The question here is which biaxial strain in the (001) plane gives Sr2TiRuO6 (P4/mmm) a strain normal to the plane of 1.6 %, within 0.2 %. We calculate the strain normal to the plane with PBE, using VASP. For this question, the available settings are -3, -1.5, +1.5 and +3 %, and we cannot compute any values in between.

At -3 %, our first run yields 2.3 %.

The current value is too high, and a crystal that is stretched in a plane usually gets thinner across it. The next setting is therefore -1.5 %. It returns 1.1 %.

The target of 1.6 % lies between the results for -3 % and -1.5 %, two neighbouring settings, but neither result falls within the tolerance. The closest is -1.5 %, with 1.1 %. A straight line between the two results reaches the target at about -2.1 %.